The target for TiPtSe4 (P2/m) is a lattice parameter b of 3.6251 Å, within 0.0030 Å. The setting to find is the pressure, and r2SCAN+D3(BJ) calculations in GPAW are used for it. The choice is limited to 0, 2, 4 and 8 GPa. Settings in between can't be run.

The search begins at 8 GPa, with a result of 3.5728 Å.

We are too low at the moment. Since pressure usually shortens the lattice parameters, 2 GPa is the sensible next step. It comes out at 3.6233 Å. That is within the tolerance, so the search stops here.